Which of 10 crystals of space group P-3m1 has a Young's modulus of 329.6 GPa, within 10.0 GPa? We calculate the Young's modulus for one candidate at a time with MACE-MPA-0 in MACE 0.3.16. Earlier calculations provide the following values of the volume per atom for the candidates.

```
candidate,volume per atom (Å³)
Al6NiAg3,17.0
MgSnPb4Te6,33.5
Hf2VN3,10.7
Sr2MgNb2PbO9,13.5
Cu2Pt3,15.4
AlGa2InO6,11.0
In3Te2S,28.3
LaMg2Ge2,25.4
MnZnTe2,24.5
Zr2HfN3,12.0
```

Earlier results for crystals of space group P-3m1 show that those with a larger volume per atom mostly have a lower Young's modulus. This guides the choice of the next candidate.

A calculation on AlGa2InO6 opens the search and returns 187.7 GPa. Too low, so we turn to Hf2VN3, whose volume per atom of 10.7 Å³ is smaller. It gives 321.7 GPa. This meets the target of 329.6 GPa, and the search stops after two runs.